## The minimum direct gap of sheets that contain tin and the search for a prescribed value

Among 12 sheets that contain tin, a crystal is sought whose minimum direct gap is 2.5 eV, to within 0.1 eV. For this purpose the minimum direct gap is calculated candidate by candidate with rev-vdW-DF2 using VASP. Earlier calculations provide the mean nearest-neighbour distance for every candidate. These values are collected in the following table.

```
candidate,form,mean nearest-neighbour distance (Å)
CdSn5O6,2 layers,2.188
SnPbO2,3 layers,2.278
MgSn2O3,single layer,2.115
PtSn2S6,single layer,2.477
SnSb2Te2S2,single layer,2.885
Hf4TiSnS12,single layer,2.509
W2SnSe2S4,single layer,2.470
SnS2,2 layers,2.592
GeSn2Se6,2 layers,2.660
Sn4SeS3,2 layers,2.661
InSnSbTe4,single layer,3.036
SnF4,single layer,1.967
```

The selection makes use of the observation, from earlier results for sheets that contain tin, that a larger mean nearest-neighbour distance is mostly accompanied by a smaller minimum direct gap.

A value of 0.5 eV results for Hf4TiSnS12, the first candidate. A crystal with a smaller mean nearest-neighbour distance is needed because the last value is too low. The choice falls on SnF4 (mean nearest-neighbour distance 1.967 Å), which gives 4.1 eV. A straight line through the last two points meets the target at a mean nearest-neighbour distance of about 2.208 Å. The candidate nearest to this among those left is CdSn5O6 (2.188 Å), which gives 0.7 eV. A straight line through the last two results places the target at a mean nearest-neighbour distance of about 2.071 Å. Of the candidates left, MgSn2O3 comes nearest, with 2.115 Å, and it gives 2.2 eV. For a target of 2.5 eV, the results and the rule of the search point to a mean nearest-neighbour distance between 1.967 Å and 2.115 Å. None of the candidates not yet computed has a mean nearest-neighbour distance in this range, and the search was therefore concluded after four runs. The closest result was that of MgSn2O3, at 2.2 eV.